## Finding the right biaxial strain in the (0001) plane for a target in-plane stress of ZnPbBiCl (P-6m2)

The question here: at what biaxial strain in the (0001) plane does the in-plane stress of ZnPbBiCl (P-6m2) reach -2.00 GPa, within 0.20 GPa? We answer it with rev-vdW-DF2 calculations in Quantum ESPRESSO. Calculations can be done at -2, -1, +1 and +2 % and at no other settings.

At -1 %, the first result is -0.97 GPa. We are too high at the moment. Recall that more stretching needs more tensile stress. Following that, we try -2 % next, which gives -2.03 GPa. That is within the tolerance, so the search ends here after two runs.